The electron affinity of Cu2WS4 (single layer) should come to 3.991 eV (tolerance 0.005 eV). The strain along the line at right angles to a shortest lattice vector under uniaxial stress is varied, and each setting is calculated with HSE06 in VASP. The crystal structures were relaxed beforehand with PBEsol. Calculations are limited to 0, +1, +2 and +4 %.

Beginning with 0 %, the value comes out at 3.887 eV. Too low on the first run, which already used an extreme setting. The remaining choices all lie on one side. Trying +1 %: 3.909 eV. A straight line through the last two runs reaches the target at about +4.7 %. The nearest available setting is +4 %, which gives 3.993 eV. This meets the target of 3.991 eV. Search ends.

For reference, here is the full list of runs so far, oldest first.

```json
[
  {"strain (%)": 0, "electron affinity (eV)": 3.887},
  {"strain (%)": 1, "electron affinity (eV)": 3.909},
  {"strain (%)": 4, "electron affinity (eV)": 3.993}
]
```